We seek the share of Si replaced by Ge at which Si3N4 (Fd-3m) has a band gap of 2.296 eV, to within 0.040 eV. The answer comes from PBE calculations run in CP2K. Calculations are available only at 0, 16.7, 66.7, 83.3 and 100 %.

Starting at 83.3 %, the calculation returns 2.074 eV. The result lies below the target. A single run gives no direction, so the next run is at 66.7 %. This yields 2.272 eV. The target is reached at 66.7 %, where the value is 2.272 eV. Altogether two runs were made.